Among 11 crystals of space group C2/m, the search looks for a net spin moment per atom of 0.9 μB, within 0.1 μB. Each candidate is calculated in turn with r2SCAN in VASP 6.6.1. All crystal structures had first been relaxed with PBEsol.

Candidates and their density of states near the Fermi level, known from earlier calculations:

| candidate | DOS within 0.2 eV of the Fermi level (states/eV per atom) |
|---|---|
| Mn3Ga2Fe3 | 0.53 |
| V3S4 | 0.28 |
| Co3Ni2 | 0.76 |
| V3Se4 | 0.36 |
| Mn2Fe3 | 0.96 |
| FeRuBi2O6 | 0.34 |
| V3Te4 | 0.50 |
| Cr3Se4 | 0.24 |
| MnCrB8 | 0.10 |
| Co5Ir | 0.90 |
| TiFe2BiO6 | 0.18 |

Among crystals of space group C2/m, a higher density of states near the Fermi level has mostly gone with a larger net spin moment per atom in earlier results, and the choice follows this.

1. The search starts with FeRuBi2O6, which gives 0.6 μB.
2. That is too low, so a crystal with a higher density of states near the Fermi level is next: Mn3Ga2Fe3, at 0.53 states/eV per atom. It gives 1.6 μB.
3. On a straight line through the last two points, the target lies near a density of states near the Fermi level of 0.40 states/eV per atom. V3Se4 (0.36 states/eV per atom) is nearest and yields 0.3 μB.
4. A straight line through the last two results puts the target at a density of states near the Fermi level of about 0.44 states/eV per atom. Of those left, V3Te4 comes nearest (0.50 states/eV per atom) and gives 1.0 μB.

This is the crystal that was sought, and the search ends.